On the strain along [1-100] under uniaxial stress required for a prescribed volume per atom of Mn2GaInNi4 (R-3m)

The target is a volume per atom of 12.86 Å³ for Mn2GaInNi4 (R-3m), within 0.01 Å³. The corresponding strain along [1-100] under uniaxial stress is located by a sequence of PET-OMat-S calculations in UPET. Only the settings -3.6, -2.4, -1.2 and 0 % are accessible to the calculations.

The initial run is made at 0 % and yields 12.96 Å³.

The current value is too high. It is known that stretching a crystal usually gives it more volume. The search therefore moves to −2.4 %, which yields 12.91 Å³.

The value moved towards the target but not far enough. Continuing in the same direction, the run at −3.6 % gives 12.86 Å³.

Since this is within the tolerance, the search terminates here, having required three runs.